**Reaching a set lattice parameter c in GaInTeSe (P2/m) by adjusting the pressure**

At which pressure does the lattice parameter c of GaInTeSe (P2/m) come to 10.1617 Å, within 0.0100 Å? Calculations with PET-OMat-S in UPET answer this. At present, the runs are limited to 0, 1, 2 and 3 GPa.

The search opens with a run at 0 GPa, which gives 10.3839 Å.

So far the result is too high, and pressure usually shortens the lattice parameters. This points to 2 GPa as the next setting. It gives 10.2180 Å.

A straight line through the last two runs reaches the target at about 2.7 GPa. The nearest available setting is 3 GPa, which gives 10.1569 Å.

The run at 3 GPa meets the target with 10.1569 Å. In total, three runs were needed.

Each run mentioned so far is given below, in order of execution.

<table>
<tr><th>pressure (GPa)</th><th>c (Å)</th></tr>
<tr><td>0</td><td>10.3839</td></tr>
<tr><td>2</td><td>10.2180</td></tr>
<tr><td>3</td><td>10.1569</td></tr>
</table>